At which share of Cu replaced by Al does the lattice parameter c of MgCu5S6 (Cm) reach 8.9290 Å, within 0.0100 Å? Calculations with PET-MAD-S 1.6 in UPET are used to answer this. Calculations are available at 0, 6.67, 10 and 20 % and at no other settings.

The first run, at 0 %, gives 8.8691 Å. The first run was placed at one end of the range of settings, and its result came out too low. Only settings on one side are left to try, so the search moves to 6.67 %, which gives 8.8845 Å. A linear estimate from the last two results puts the target near 25.9 %. The closest setting that can be used is 20 %, where the result is 8.9497 Å. Bracketed by the runs at 6.67 % and 20 %, the target is to be sought between these settings. A run at 10 % gives 8.8985 Å. Although the results for the neighbouring settings 10 % and 20 % enclose the target of 8.9290 Å, both remain outside the tolerance. The best of them is 20 %, which gives 8.9497 Å. By linear interpolation the target would be reached at about 16.0 %.